Using r2SCAN in VASP 6.6.1, we searched for the biaxial strain in the (111) plane at which FeSi (P2_13) has a volume per atom of 10.83 Å³, within 0.03 Å³. Only -2, -1, 0, +1 and +2 % are available as settings for the runs.

The first run, at 0 %, gives 10.68 Å³. It is known that stretching a crystal usually gives it more volume. The result so far was too low, so the next setting was +1 %. This gave 10.84 Å³. This is within the tolerance, and the search ends. By interpolation, the value would be exactly 10.83 Å³ at about +0.94 %.